We determine the pressure at which the mean nearest-neighbour distance of AlGa3In2P6 (Cm) reaches 2.3971 Å to within 0.0050 Å, using PET-OMAD-S calculations performed with UPET 0.3.1. The set of settings at which runs were possible comprises 0, 3, 6 and 9 GPa and no others.

The search starts at 0 GPa and returns 2.4075 Å. The current value is too high. As pressure usually brings the atoms closer together, the appropriate next setting is 6 GPa, for which the calculation returned 2.3630 Å.

The results at 0 GPa and 6 GPa bracket the target. A run at the intermediate setting 3 GPa gives 2.3836 Å. Results for the neighbouring settings 0 GPa and 3 GPa lie on either side of the target of 2.3971 Å, and neither is within the tolerance. The best available setting is thus 0 GPa, which gives 2.4075 Å. Interpolating linearly between the two results yields an estimate of about 1.3 GPa.

The table below lists each of the runs discussed, in the order of execution.

```
pressure (GPa)  mean nearest-neighbour distance (Å)
0                                            2.4075
6                                            2.3630
3                                            2.3836
```